Among 8 crystals of space group Imm2, we look for a density of 3.053 g/cm³, with a tolerance of 0.200 g/cm³. The density is calculated with MACE-MPA-0 in MACE 0.3.16, one crystal after another.

We already know the mean atomic mass of all candidates. It is listed here.

| candidate | mean atomic mass (u) |
|---|---|
| GeSn2Pb3 | 155.3 |
| Mg5ZnHg2Se4S4 | 64.5 |
| In3Sb2P | 103.2 |
| CdSn2TeSe2 | 105.9 |
| Cd3Te2Se | 111.9 |
| Si2N2O | 20.0 |
| Co3PtRuSi10 | 50.3 |
| CeZnCu | 89.7 |

For crystals of space group Imm2, earlier results suggest that the mean atomic mass and the density tend to rise together. That helps in choosing which candidate to try. We start with CeZnCu, which gives 7.530 g/cm³. Since the value is too high, we move to Si2N2O, which has a lower mean atomic mass (20.0 u). The result is 2.668 g/cm³. The result is below the target. Next is Co3PtRuSi10, with a higher mean atomic mass of 50.3 u, which gives 5.947 g/cm³. We did not find the crystal we were looking for. The results and the guiding rule narrow the mean atomic mass down to the range from 20.0 u to 50.3 u, yet no untried candidate on our list sits inside it. Of everything computed, Si2N2O's value of 2.668 g/cm³ came closest.